### Screening films with (111) faces for a target net spin moment per atom

The question is which of 10 films with (111) faces has a net spin moment per atom of 1.256 μB, within 0.090 μB. I calculate the net spin moment per atom with PBEsol in SIESTA, one candidate at a time. Structural relaxation was done separately, with PBE, before the calculations reported here.

For each candidate, the density of states near the Fermi level is known from earlier calculations:

| candidate | crystal structure | film | DOS within 0.2 eV of the Fermi level (states/eV per atom) |
|---|---|---|---|
| MnNi6Pt(111) | – | 8 Å, Mn at the surface | 1.33 |
| Mn3Fe3Pt2(111) | – | 9 Å, Mn at the surface | 1.08 |
| FeNi3(111) | Cu3Au type | 6.1 Å | 0.93 |
| Fe3Pt(111) | Cu3Au type | 4.3 Å | 1.19 |
| Fe3Ni3Pt2(111) | – | 9 Å, Ni at the surface | 0.98 |
| Fe(111) | bcc | 4.9 Å | 1.07 |
| MnNi3(111) | Cu3Au type | 8.2 Å | 1.13 |
| VPt3(111) | Cu3Au type | 11.3 Å | 1.15 |
| Ni3Pt(111) | – | 8 Å, Pt at the surface | 1.72 |
| Ni6PtGe(111) | – | 8 Å, Ge at the surface | 1.58 |

Earlier results for films with (111) faces show that those with a higher density of states near the Fermi level mostly have a smaller net spin moment per atom. This relation guides the choice among the candidates.

For VPt3(111), the first candidate, I get 0.243 μB. That is too low, so the next candidate should have a lower density of states near the Fermi level. I chose Fe3Ni3Pt2(111), whose density of states near the Fermi level is 0.98 states/eV per atom. It gives 1.466 μB. Linear estimate from the last two results: a density of states near the Fermi level of about 1.01 states/eV per atom. Nearest remaining candidate: Fe(111), with 1.07 states/eV per atom. Result: 2.710 μB. The result for Fe(111) moved away from the target, against the rule of thumb, so density of states near the Fermi level is not the only factor. I continue the search. Since the result is above the target, I picked a crystal with a higher density of states near the Fermi level: MnNi3(111), at 1.13 states/eV per atom. It gives 1.289 μB. This is the crystal I was looking for, so the search ends here.